### Selection of crystals that contain rhenium by density of states near the Fermi level

Among 12 crystals that contain rhenium, one is sought whose density of states near the Fermi level equals 0.437 states/eV per atom, to within 0.020 states/eV per atom. Candidates are calculated one after another with PBE, using GPAW. Prior to these calculations, the structures were relaxed with PBEsol. Each candidate's mean atomic mass has been determined previously and is shown below.

```
candidate,mean atomic mass (u)
ZrHfRe2W2 (Imm2),168
TaReAs3 (Cm),118
ReWS6 (P4/mmm),70
YRe2SiC (Cmcm),100
NiPt2Re (P4/mmm),159
ScRe2SiC (Cmcm),91
ReWO6 (P4/mmm),58
Y2AlRe2Sb (Amm2),116
Re3W (Pmma),186
Re3B (Cmcm),142
V2Ga2CoRe3 (R3m),107
LaRe2SiC (Cmcm),110
```

In crystals that contain rhenium, a higher mean atomic mass has usually been associated with a higher density of states near the Fermi level. This observation, limited to crystals that contain rhenium, guides the order in which candidates are examined. The initial candidate, ZrHfRe2W2, gives a value of 0.637 states/eV per atom. Since the value exceeds the target, the search turns to a crystal with a lower mean atomic mass, namely Re3B (142 u). The result is 0.548 states/eV per atom. According to a straight line through the two most recent results, the target corresponds to a mean atomic mass of about 110 u. The candidate closest to this value is LaRe2SiC, with 110 u, and it produces 0.476 states/eV per atom. A linear estimate from the last two results puts the target near a mean atomic mass of 93 u. Of the candidates still available, ScRe2SiC, at 91 u, is closest, and its calculation yields 0.451 states/eV per atom. This crystal is therefore the one sought, and the search concludes.